The lattice parameter c of TaVSi2As2 (P4mm) should come to 7.4429 Å, within 0.0080 Å. The question is which share of As replaced by P achieves this. Runs with HSE06 in the unnamed plane-wave code are used to find out. Settings are fixed in advance. They are 0, 25, 50, 75 and 100 %, and runs are possible at these only.

At 50 %, the first calculation gives 7.5211 Å.

Too high so far. To find the direction, the next run is at 100 %. The result is 7.4465 Å. With 7.4465 Å at 100 %, the target of 7.4429 Å is reached. That took two runs.